**Screening crystals that contain zinc for a target band gap**

The question was which of 15 crystals that contain zinc had a band gap of 2.537 eV, within 0.080 eV. I calculated the band gap for one candidate at a time with DD-r2SCANH in VASP. The geometries came from an earlier relaxation with r2SCAN.

I already had the mean atomic mass for all candidates:

\begin{tabular}{lr}
\hline
candidate & mean atomic mass (u) \\
\hline
Zn2CdSeS2 (I-4m2) & 64.38 \\
ZnBeTe2 (P-4m2) & 82.40 \\
ZnSnO3 (R3c) & 46.42 \\
ZnS (zinc blende) & 48.72 \\
ZnBeS2 (I-42d) & 34.63 \\
MgZn2SeS2 (I-4m2) & 49.69 \\
ZnTe (zinc blende) & 96.49 \\
ZnSe (zinc blende) & 72.18 \\
Mg5ZnO6 (P4/mmm) & 23.57 \\
Zn2CdC3N6 (C2/m) & 30.27 \\
LiZnN (half-Heusler) & 28.78 \\
ZnCd3S4 (P-43m) & 66.36 \\
ZnSe (wurtzite) & 72.18 \\
ZnBeSe2 (I-42d) & 58.08 \\
Zn3CdS4 (P-43m) & 54.60 \\
\hline
\end{tabular}

In earlier results for crystals that contain zinc, the band gap was mostly smaller when the mean atomic mass was higher, which I used to pick the next candidate.

First I calculated Zn2CdC3N6. Its band gap was 4.370 eV. That was too high, so I took a crystal with a higher mean atomic mass next: ZnCd3S4, with a mean atomic mass of 66.36 u. It gave 2.825 eV. The result was above the target, so the next candidate needed a higher mean atomic mass. I chose ZnSe (zinc blende) (72.18 u), which gave 2.676 eV. The last two points, on a straight line, pointed to a mean atomic mass of about 77.61 u. Among the remaining crystals, ZnBeTe2 with 82.40 u was closest. It gave 2.794 eV. The step to ZnBeTe2 led away from the target, against expectation, so the mean atomic mass did not tell the whole story. The search continued. Since the value was too high, I went for ZnTe, with a higher mean atomic mass of 96.49 u. It came out at 2.496 eV. The result was within the tolerance, so the search among the crystals ended here after five runs.